Adjustment of pressure to meet a mean nearest-neighbour distance specification for WMoSe4 (P-3m1)

Question: at which pressure does the mean nearest-neighbour distance of WMoSe4 (P-3m1) reach 2.5268 Å, within 0.0020 Å? Calculations with rev-vdW-DF2 in VASP are used to answer it. Runs are available only at 0, 1.5, 3 and 6 GPa.

First, at 0 GPa: 2.5427 Å. So far the value is too high, and pressure usually brings the atoms closer together. On that basis 3 GPa is next. Outcome: 2.5314 Å. The trend is right but the step was too small, so 6 GPa was tried next, giving 2.5213 Å. Result of the search: no setting found. The target, 2.5268 Å, falls between the values for the neighbouring settings 3 GPa and 6 GPa, and neither is close enough. 3 GPa is nearer, at 2.5314 Å. Interpolating linearly, the target would be reached at about 4.4 GPa.